The aim is to find the thickness of a film with (100) faces at which the work function of NbWSi2Ge2 (C2/m) reaches 4.395 eV, within 0.004 eV. Calculations with optB88-vdW in CP2K answer this. The geometries used here come from an earlier relaxation with r2SCAN. Only the settings 4.1, 8.1, 12.2 and 16.3 Å are accessible in the calculations.

The initial setting is 8.1 Å. It gives 4.428 eV. The value exceeds the target. A second setting, 16.3 Å, is tried to see how the result responds. It gives 4.393 eV. This result lies within the tolerance, so the search ends here.